The question is which of 11 films with (11-20) faces has a surface energy of 2.93 J/m², within 0.10 J/m². The surface energy is calculated one candidate at a time with PET-MAD-S 1.6 in UPET.

For each candidate, the mean nearest-neighbour distance is already available from earlier calculations. These values are collected in the following table.

| candidate | crystal structure | film | mean nearest-neighbour distance (Å) |
|---|---|---|---|
| GaInAsP(11-20) | R3m | 8.3 Å | 2.41 |
| Hg2TeSe(11-20) | R3m | 6.7 Å | 2.68 |
| IrRu(11-20) | WC type | 6.8 Å | 2.58 |
| MgZnSeS(11-20) | P3m1 | 6.0 Å | 2.36 |
| Zr2Hf2C3N(11-20) | R-3m | 4.9 Å | 2.25 |
| TaNbC(11-20) | P3m1 | 6.2 Å | 2.11 |
| MgGeN2(11-20) | R3m | 8.0 Å | 1.85 |
| Sc3AlN4(11-20) | R-3m | 7.8 Å | 2.07 |
| PtTeSe(11-20) | P3m1 | 3.9 Å | 2.49 |
| GaIn2Sb2As(11-20) | P3m1 | 6.7 Å | 2.63 |
| BeGeAs2(11-20) | R3m | 9.7 Å | 2.28 |

For films with (11-20) faces, earlier results link the mean nearest-neighbour distance and the surface energy. Where the mean nearest-neighbour distance is larger, the surface energy is mostly lower. This guides the selection.

First, PtTeSe(11-20) is calculated. The result is 0.57 J/m².

The value is below the target. The next candidate needs a smaller mean nearest-neighbour distance. Sc3AlN4(11-20) has 2.07 Å and gives 3.00 J/m².

This is the crystal that was looked for. No further candidates need to be checked.